**Adjusting share of As replaced by P to reach a target estimated Vickers hardness in Al2Ga2InAs5 (Cm)**

Goal: find the share of As replaced by P at which the estimated Vickers hardness of Al2Ga2InAs5 (Cm) equals 6.03 GPa to within 0.05 GPa. Method: MACE-MPA-0 calculations in MACE. The available settings are 20, 60, 80 and 100 %. Values between them cannot be run.

At 20 %, the first run gives 4.89 GPa. The result of the first run, made at the edge of the range of settings, was below the target. This leaves settings on one side only. Of these, 60 % is run next, with the result 5.72 GPa.

A straight line through the last two runs reaches the target at about 75 %. The nearest available setting is 80 %, and it gives 6.01 GPa. This result is within the tolerance, and the search ends after three runs.